**Cu2SeS (P3m1) and pressure: a step-by-step search for a wanted volume per atom**

Here we search for the pressure that brings the volume per atom of Cu2SeS (P3m1) to 15.976 Å³, to within 0.100 Å³. Each trial is a calculation with PBEsol in SIESTA 5.4.2. Only 0, 5, 10, 15 and 20 GPa are available as settings for the runs, and any answer must be chosen from among them.

A first run at 0 GPa gives us 17.903 Å³. Because the current value is too high, we need to push it the other way. Here a basic physical fact helps: pressure lowers the volume per atom. Following it, we choose 5 GPa and obtain 17.011 Å³. From a linear estimate based on the latest two runs, the target should be reached at about 10.8 GPa. We choose 10 GPa as the nearest setting and obtain 16.322 Å³. The last step went in the right direction but not far enough, so we continue further to 15 GPa. This gives 15.757 Å³. The target 15.976 Å³ lies between the results for 10 GPa and 15 GPa, which are neighbouring settings, yet neither result falls within the tolerance. The closer of the two is 15 GPa, with 15.757 Å³. A straight line between the two results would reach the target at about 13.1 GPa.